# Picking a crystal by its lattice parameter a from crystals with the fluorite structure

Our task is to find, among 15 crystals with the fluorite structure, a crystal whose lattice parameter a is 6.52 Å, within 0.10 Å. We use PBE in VASP and calculate one candidate after another.

We already have the mean atomic mass for all candidates, as listed here:

```
candidate  mean atomic mass (u)
SnTe2                       125
RbCu2                        71
MnCd2                        93
InAg2                       110
SiB2                         17
PtS2                         86
PtTe2                       150
BeH2                          4
MgC2                         16
PtSe2                       118
WS2                          83
BaF2                         58
WSe2                        114
FeNi2                        58
ReF2                         75
```

Earlier results tell us something useful about crystals with the fluorite structure: when the mean atomic mass is higher, the lattice parameter a is mostly larger as well. This guides which candidate we pick.

Our first candidate, WS2, gives 5.87 Å. The value is below the target. We move to a higher mean atomic mass and pick InAg2, with 110 u, which gives 6.53 Å. This crystal meets the target of 6.52 Å, so no more candidates need to be checked. In total the search took two runs.